Searching crystals that contain aluminium for a target bulk modulus

To find which of 10 crystals that contain aluminium reaches a bulk modulus of 77.2 GPa within 3.0 GPa, the candidates are calculated in turn with PET-OMat-S in UPET 0.3.1.

Earlier calculations provide the volume per atom for every candidate, as shown in the following table.

```
candidate         structure  volume per atom (Å³)
Al3GaPd2               Fmm2                16.574
Al2Ru          antifluorite                16.782
Y2ScAl2InN6            C2/m                12.027
YAl8Ru4              I4/mmm                15.982
Al2NiCu5               R-3m                12.202
Al6Co2NiCuPt2          Pmm2                13.075
Sc3AlCu2             P4/mmm                17.962
Al2InAsP2              P3m1                23.476
AlGa2P3                Imm2                20.873
Al4In2BiAs4P           P3m1                26.195
```

Previous results for crystals that contain aluminium point to a common trend, in which candidates with a larger volume per atom mostly have a lower bulk modulus. This trend is used to pick the next candidate.

The first crystal to be calculated is Sc3AlCu2, and the result is 82.6 GPa. Because the value is too high, the search turns to AlGa2P3, which has a larger volume per atom (20.873 Å³). The calculation gives 77.2 GPa. With this result inside the tolerance, the crystal is identified, and the workflow stops after two runs.